The mean nearest-neighbour distance of Ge2Sb2Te5 (P-3m1) is to be brought to 2.9919 Å, within 0.0010 Å, by choosing the shear strain between [0001] and [1-100]. rev-vdW-DF2 calculations in VASP are used. The possible settings are 0, +1.2, +2.4 and +3.6 %. Values between them were not calculated.

The first run is made at 0 %. The result is 3.0016 Å. A result that is too high at an extreme setting leaves settings on one side only. The search therefore continued with +1.2 %. This run gave 2.9924 Å. The result lies within the tolerance. No further runs were needed.